ZrTiGe2O6 (R3m): steering its density with the strain along [0001] under uniaxial stress

For ZrTiGe2O6 (R3m), the goal is a density of 4.87 g/cm³, with a tolerance of 0.01 g/cm³. The setting to vary is the strain along [0001] under uniaxial stress, and each run is a PBEsol calculation in GPAW. The available runs cover -2.4, -1.2, 0, +1.2 and +2.4 % and nothing in between.

Starting from +1.2 %, the calculation gives 4.80 g/cm³. It is known that stretching a crystal usually lowers its density. With the current value too low, the search moves to 0 % and obtains 4.84 g/cm³. The last two results, joined by a straight line, suggest about -0.9 %. At -1.2 %, the nearest setting on offer, the value is 4.87 g/cm³. This result falls inside the tolerance, and the search stops here.